Question: at which share of S replaced by Se does the maximum zone-centre vibration frequency of PtS2 (single layer) reach 319.5 cm⁻¹, within 2.0 cm⁻¹? Calculations with PET-OMat-S in UPET 0.3.1 answer it. Settings are limited to 0, 25, 50, 75 and 100 %.

First run at 75 %: 296.4 cm⁻¹. That is too low, and one run does not show which way to go, so a second run follows at 100 %: 221.4 cm⁻¹. Wrong direction. Next is 25 %, on the other side, which gives 325.5 cm⁻¹. Since the results at 25 % and 75 % bracket the target, 50 % is tried next and gives 320.5 cm⁻¹. The result is within tolerance, which ends the search after four runs.

Below are all runs from this page, in the order they were made.

```
share replaced (%)  max. vibration at Γ (cm⁻¹)
75                                       296.4
100                                      221.4
25                                       325.5
50                                       320.5
```